We search 11 crystals that contain tin for a volume per atom of 22.1 Å³ within 0.5 Å³, computing one candidate at a time with rVV10 in the unnamed plane-wave code. The table below lists the mean atomic mass of every candidate, which is already known.

```
candidate,mean atomic mass (u)
ZnSnTeSe (Pm),98
Sn3Pb3Te3SeS2 (Cm),125
TaSn2S6 (P-3m1),68
BaSnTeSe2 (R3m),108
Ge2Sn2TeSe2S (Pm),88
TiCdSnTe4 (R3m),113
Pt3SnS8 (P-3m1),80
ZrSn3Se8 (P-3m1),90
Pt2ReSnS8 (Cm),79
SiSn3C2 (P3m1),68
GaSn2SbTe5 (P3m1),119
```

The choice follows a trend from earlier results for crystals that contain tin. Where the mean atomic mass is higher, the volume per atom is mostly larger as well. BaSnTeSe2 comes first, with a volume per atom of 32.4 Å³. That is too high, so the next candidate has a lower mean atomic mass: TaSn2S6, with 68 u. It gives 22.4 Å³. The value is close enough to 22.1 Å³, so this crystal is the answer.